Which of 11 crystals that contain thorium has a formation energy of -0.7229 eV/atom, within 0.0400 eV/atom? We answer this by calculating one candidate at a time with AM05 in VASP. For each candidate, the volume per atom is known from previous calculations, as listed here.

| candidate | volume per atom (Å³) |
|---|---|
| ThPdSn (half-Heusler) | 25.2 |
| ThNiSn (half-Heusler) | 22.8 |
| ThSbSe (P4/nmm) | 25.8 |
| ThAg2 (P6/mmm) | 22.0 |
| ThPtSn (half-Heusler) | 25.4 |
| ThPt (Cmcm) | 23.8 |
| ThRu2Sn2 (I4/mmm) | 21.0 |
| ThRu2Pb2 (I4/mmm) | 22.1 |
| ThSbTe (P4/nmm) | 28.9 |
| ThAu (Cmcm) | 25.0 |
| ThRu2Si2 (I4/mmm) | 16.8 |

Earlier results for crystals that contain thorium show that those with a larger volume per atom mostly have a lower formation energy. This guides the choice of the next candidate.

The first candidate is ThAg2. Its formation energy comes out as -0.1779 eV/atom.

The result is above the target. We therefore choose a candidate with a larger volume per atom, namely ThSbSe (25.8 Å³), and obtain -1.2867 eV/atom.

Joining the two latest results by a straight line, we expect the target near a volume per atom of 23.9 Å³. We take ThPt, whose volume per atom of 23.8 Å³ is nearest, and obtain -1.1354 eV/atom.

Too low. The next candidate should have a smaller volume per atom, so we take ThRu2Pb2, whose volume per atom is 22.1 Å³. Result: 0.1823 eV/atom.

A straight line through the last two results puts the target at a volume per atom of about 23.3 Å³. Of the remaining candidates, ThNiSn (22.8 Å³) comes nearest. It gives -0.6965 eV/atom.

Hence this crystal is the one we set out to find, and the search ends.